## Going through films with (110) faces that contain phosphorus to match an electron affinity

Here we have 10 films with (110) faces that contain phosphorus, and we want the one whose electron affinity is 2.954 eV, give or take 0.070 eV. The electron affinity of each candidate gets calculated with PBE in Quantum ESPRESSO 7.5, one after the other. The table below lists the band gap of each candidate, known from earlier calculations.

| candidate | crystal structure | film | band gap (eV) |
|---|---|---|---|
| Ba3ZnP2S(110) | P4/mmm | 9.9 Å | 0.5 |
| In3AsP2(110) | – | 13 Å, As at the surface | 0.9 |
| B3P2N(110) | – | 10 Å, N at the surface | 0.7 |
| BP(110) | – | 11 Å, P at the surface | 0.3 |
| AlP(110) | zinc blende | 3.9 Å | 2.3 |
| Al3As2P(110) | – | 12 Å, P at the surface | 1.0 |
| In2PN(110) | – | 8 Å, N at the surface | 0.2 |
| B3AsP2(110) | – | 10 Å, As at the surface | 0.5 |
| In3As2P(110) | – | 13 Å, P at the surface | 0.5 |
| LiZnP(110) | half-Heusler | 18.3 Å | 1.2 |

Here is what guides the choice: among films with (110) faces that contain phosphorus, a larger band gap mostly goes with a smaller electron affinity, going by earlier results. Our first calculation is for In2PN(110), which comes to 4.632 eV. That is too high, so a crystal with a larger band gap comes next: LiZnP(110), with a band gap of 1.2 eV. It gives 2.916 eV. Here we have it: this crystal is the one we wanted.